**Finding the biaxial strain in the (001) plane that sets the mean nearest-neighbour distance of Sc2Si2O7 (C2/m)**

At which biaxial strain in the (001) plane does the mean nearest-neighbour distance of Sc2Si2O7 (C2/m) reach 1.7105 Å, within 0.0007 Å? Calculations with PET-OMAD-S in UPET answer this. Only the values -2, -1, 0, +1 and +2 % can be sampled in the calculations.

At 0 %, the first run gives 1.7144 Å. The last value was too high. It is known that stretching a crystal usually moves its atoms apart. This points to −1 % as the next setting. The run gave 1.7109 Å. This is within the tolerance of the target. The search ends here.